Picking a crystal from crystals that contain tantalum by its maximum zone-centre phonon frequency without LO shift

I looked for a crystal among 9 crystals that contain tantalum with a maximum zone-centre phonon frequency without LO shift of 780.04 cm⁻¹, give or take 30.00 cm⁻¹. Each candidate was calculated in turn with MACE-MPA-0 in MACE. The volume per atom of each candidate is already known from earlier calculations, and I list it in the table below.

```
candidate	structure	volume per atom (Å³)
TaNb3AsP3	Pmm2	16.0
TaPb2BiO6	Fm-3m	16.0
Sc2TaNbO8	Pnc2	11.9
Ta3SnSe6	P6_3/mcm	24.2
TaW	Cmme	17.1
LaTaTe4	Cmc2_1	32.3
TaCrCo	P3m1	13.6
TaNbAl2O8	C2/m	10.7
TaO	rock salt	11.1
```

I chose the next candidate using a trend from earlier results for crystals that contain tantalum: where the volume per atom is larger, the maximum zone-centre phonon frequency without LO shift is mostly lower.

I began with TaW and got 175.84 cm⁻¹. Since the result is below the target, I picked TaO, with a smaller volume per atom of 11.1 Å³. Its result is 312.79 cm⁻¹. That is too low, so next is a crystal with a smaller volume per atom: TaNbAl2O8, with 10.7 Å³. It gives 791.27 cm⁻¹. That is close enough to 780.04 cm⁻¹, so the search ends with this crystal.